### Matching a target density of CoNi3 (Cmmm) through adjustment of the biaxial strain in the (001) plane

This section seeks the biaxial strain in the (001) plane for which CoNi3 (Cmmm) attains a density of 9.508 g/cm³, allowing a deviation of 0.020 g/cm³. The density is calculated with PBEsol using Quantum ESPRESSO. Runs were possible at -2, -1, 0, +1 and +2 % only, and the discussion below is confined to these settings.

The search begins at +2 %, where the result is 9.139 g/cm³. At +1 %, the calculation gives 9.271 g/cm³. This setting was selected because the preceding value was too low and because stretching a crystal usually lowers its density. From the last two runs, a linear estimate gives about -0.8 %. Of the available settings, -1 % lies closest, and it yields 9.520 g/cm³. This lies within the tolerance, and the search therefore ends after three runs.